Mean nearest-neighbour distance of HfGeSe4 (I4_1/a) as a function of strain along [100] under uniaxial stress

The question addressed here is at which strain along [100] under uniaxial stress the mean nearest-neighbour distance of HfGeSe4 (I4_1/a) comes to 2.5597 Å, allowing a deviation of 0.0009 Å. Calculations with SevenNet-0, run in SevenNet, are used to answer it. Calculations in this data set can be run only at -1.2, 0, +1.2 and +2.4 %, and no intermediate settings are available.

A first calculation at +1.2 % returns 2.5545 Å. The value so far was too low, and since stretching a crystal usually moves its atoms apart, the search moved to +2.4 %, which gave 2.5603 Å.

This is within the tolerance of the target, so the search ended here after two runs. The interpolated setting for exactly 2.5597 Å lies at about +2.28 %.